# Tuning the work function of HfC (rock salt) through the thickness of a film with (001) faces

The aim of this part of the work was to locate the thickness of a film with (001) faces for which the work function of HfC (rock salt) equals 2.72 eV within a tolerance of 0.06 eV. The calculations were carried out with PBE in SIESTA 5.4.2. The structures entering the calculations were taken from an earlier relaxation with LDA. Since runs are possible only at 4.6, 6.9, 9.2 and 11.4 Å, the answer is restricted to these values.

We began at 9.2 Å, where the calculation yields 3.68 eV.

The value is above the target, but a single point cannot reveal which way to move, so a further calculation at 6.9 Å was performed. It gives 3.64 eV.

The last step moved the value in the right direction but not far enough, so we continued to 4.6 Å, which gives 2.76 eV.

This value lies within the tolerance, so the search was complete after three runs.